The question for this entry: at which biaxial strain in the (001) plane does the mean nearest-neighbour distance of SrSbSe2F (P4/nmm) reach 2.5751 Å, within 0.0020 Å? We answer it with r2SCAN+D3(BJ) calculations in GPAW 26.7.0. Only -2.4, -1.2, 0, +1.2 and +2.4 % are available as settings for a run.

We start at 0 % and get 2.5838 Å. Our last value was too high, and since stretching a crystal usually moves its atoms apart, we know where to look next. The run at -2.4 % gives 2.5661 Å. A linear estimate from the last two runs points to about -1.2 %. We run at the closest available setting, -1.2 %, and get 2.5754 Å. This is within the tolerance, and the search is complete after three runs.